Among 9 crystals of two elements I want to find one with a volume per atom of 10.0 Å³, within 0.6 Å³. The volume per atom is computed with mBEEF in GPAW 26.7.0 for one candidate after another. I already know the mean atomic mass of all candidates. Here it is:

| candidate | structure | mean atomic mass (u) |
|---|---|---|
| MoSe2 | P6_3/mmc | 84.6 |
| MoTe2 | P6_3/mmc | 117.0 |
| SiC | wurtzite | 20.0 |
| GaN | wurtzite | 41.9 |
| ZnS | wurtzite | 48.7 |
| ZrS2 | CdI2 type | 51.8 |
| CdS | wurtzite | 72.2 |
| HfS2 | CdI2 type | 80.9 |
| CuO | P4_2/mmc | 39.8 |

Within crystals of two elements, earlier results point to a trend: the mean atomic mass and the volume per atom mostly increase together. I choose the next candidate with this in mind.

For ZrS2, the first candidate, I find 25.2 Å³. That is too high, so I turn to a crystal with a lower mean atomic mass: SiC, at 20.0 u. It gives 10.3 Å³. The result lies within the tolerance of the target, which makes this the crystal I wanted.